Matching a wanted maximum atomic spin moment among crystals that contain arsenic

Goal: find which of 12 crystals that contain arsenic has a maximum atomic spin moment of 7.04 μB, within 0.20 μB. Candidates are calculated one at a time with PBE+U in VASP 6.6.1.

For each candidate, the volume per atom from earlier calculations is listed below.

| candidate | volume per atom (Å³) |
|---|---|
| Cr2CoAs2O10 (P2_1/c) | 12.4 |
| Mn2FeAsO7 (Cm) | 12.8 |
| Eu2Cd2As3 (C2/m) | 26.4 |
| RbNiAsO4 (R-3) | 16.0 |
| KGdAsP (P2_12_12_1) | 29.0 |
| EuNi9As5 (P6_3/mmc) | 14.7 |
| EuAuAs2 (Cmce) | 23.1 |
| Ca2VAsO6 (Cmc2_1) | 13.6 |
| Eu2Ag12As7 (P-6) | 20.6 |
| Sr11Gd3In3As12 (R3) | 28.9 |
| CoAgAsO4 (P2_1/c) | 15.8 |
| EuNi5As3 (Cmcm) | 15.1 |

In earlier results for crystals that contain arsenic, the maximum atomic spin moment is mostly larger where the volume per atom is larger. This is used to pick candidates.

Starting with EuAuAs2, we obtain a maximum atomic spin moment of 6.68 μB.

The result is below the target, so the next candidate has a larger volume per atom. Eu2Cd2As3, at 26.4 Å³, gives 6.74 μB.

Since the value is too low, we pick Sr11Gd3In3As12, whose volume per atom is larger at 28.9 Å³. The result is 6.92 μB.

The target of 7.04 μB is met, and the search ends with this crystal.